Problem: which of 12 films that contain indium has a surface energy of 0.42 J/m², within 0.02 J/m²? The surface energy is calculated for one candidate at a time with PBE in VASP. The mean nearest-neighbour distance of each candidate is known from earlier calculations and is listed in the table below.

```
candidate            crystal structure    film  mean nearest-neighbour distance (Å)
InAs(001)                    rock salt  11.5 Å                                2.810
InCuSeS(11-20)                    P3m1   6.0 Å                                2.384
ZnInNiSb(11-20)                   P3m1   4.2 Å                                2.522
InAg(100)                         C2/m   9.8 Å                                2.964
In5As3P2(11-20)                    R3m   6.5 Å                                2.606
ZrInCN(110)                     P4/mmm   7.0 Å                                2.246
Al2InP3(11-20)                    P3m1   8.0 Å                                2.382
LiInCdNi(110)                    F-43m   6.8 Å                                2.722
InAu2SnSb2(11-20)                  R3m   7.3 Å                                2.847
Al2InSb2As(010)                     Cm   6.6 Å                                2.584
In5AsP4(100)                     I-4m2   8.5 Å                                2.566
Ga2In3Sb2As3(11-20)                R3m   6.6 Å                                2.616
```

To guide the choice, we use a trend from earlier results for films that contain indium: those with a larger mean nearest-neighbour distance mostly have a lower surface energy.

We begin with In5As3P2(11-20) and obtain 0.52 J/m². Too high, then. Next is Ga2In3Sb2As3(11-20), whose mean nearest-neighbour distance of 2.616 Å is larger, and it yields 0.42 J/m². This is the crystal we were looking for, so the search ends.